We are looking for a crystal with a density of 4.2 g/cm³, within 0.1 g/cm³, among 13 crystals that contain antimony. The density of each candidate is calculated with r2SCAN+rVV10 in the unnamed plane-wave code, one by one.

Here is the known mean atomic mass for each candidate:

| candidate | mean atomic mass (u) |
|---|---|
| In3SbAsP (Imm2) | 95.4 |
| Sr2CaZn2Sb2O8 (I4/mmm) | 47.8 |
| InAu4Sn2Sb (I4/mmm) | 157.7 |
| ScGeSb3S7 (P3m1) | 58.9 |
| YNiSb (half-Heusler) | 89.8 |
| GaInSb2 (P3m1) | 107.0 |
| Sc5SbTe7Se2 (P3m1) | 93.2 |
| ScGe2SbSe5 (P3m1) | 78.5 |
| SnSbBr (P3m1) | 106.8 |
| ScGe2SbTe5 (P3m1) | 105.6 |
| ScGe2SbS5 (P3m1) | 52.5 |
| SrCaCd4Sb4 (C2/m) | 106.4 |
| Bi2Sb2Te3S3 (Pm) | 114.0 |

Past results for crystals that contain antimony point the way, since a higher mean atomic mass in these crystals has mostly come with a higher density.

The first candidate is Bi2Sb2Te3S3, with a density of 6.4 g/cm³. That is too high, so the next pick has a lower mean atomic mass: ScGe2SbSe5, at 78.5 u. It gives 5.5 g/cm³. The value lies above the target. A crystal with a lower mean atomic mass should help, so ScGeSb3S7 (58.9 u) is next, giving 4.3 g/cm³. That matches the target of 4.2 g/cm³, so this crystal is the one the search was after.